The aim was to find the pressure at which the mean nearest-neighbour distance of ZrAl3 (I4/mmm) reached 2.81 Å, within 0.01 Å. This was answered with r2SCAN calculations in GPAW. Only the settings 0, 2.5, 5 and 7.5 GPa were available for the runs.

The run at 0 GPa came first and gave 2.83 Å. So far the value had been too high. It is known that pressure usually brings the atoms closer together. On that basis 2.5 GPa was chosen next, and it gave 2.81 Å. The result fell within the tolerance, and no further runs were needed.